Which of 13 crystals that contain tellurium has a maximum zone-centre phonon frequency without LO shift of 298 cm⁻¹, within 9 cm⁻¹? We calculate the maximum zone-centre phonon frequency without LO shift for one candidate at a time, with r2SCAN in the unnamed code. The mean nearest-neighbour distance of every candidate is already known from earlier calculations. Here they are.

```
candidate     structure  mean nearest-neighbour distance (Å)
MgCu2GeTe4        I-42m                                2.611
HgTe        zinc blende                                2.846
GePb3TeSe3           Cm                                2.819
LiTaCu2Te4        P-42m                                2.630
Mg3TeS2            P3m1                                2.502
Zn2TeS              R3m                                2.415
HgCdTe2          Pmc2_1                                2.839
Mg3HgTe4          P-43m                                2.804
GaInTe2          P4/mmm                                3.018
CuGeAsTe            R3m                                2.438
Mg4TeSe3          Pm-3m                                2.804
NaSc2HgTe4       P4/mmm                                3.003
FeTeS            Pmn2_1                                2.370
```

Among crystals that contain tellurium, a larger mean nearest-neighbour distance mostly goes with a lower maximum zone-centre phonon frequency without LO shift, according to earlier results. The search uses this to pick the next candidate.

1. The search begins with HgCdTe2. The calculation gives 147 cm⁻¹.
2. The result is below the target. We turn to a crystal with a smaller mean nearest-neighbour distance: CuGeAsTe, at 2.438 Å. Its result is 246 cm⁻¹.
3. That falls short. Next is FeTeS, whose mean nearest-neighbour distance is smaller at 2.370 Å. The calculation yields 350 cm⁻¹.
4. A straight line through the last two results puts the target at a mean nearest-neighbour distance of about 2.404 Å. Of the crystals left, Zn2TeS comes closest, at 2.415 Å. It gives 296 cm⁻¹.

That is close enough to 298 cm⁻¹. The search among the crystals ends here.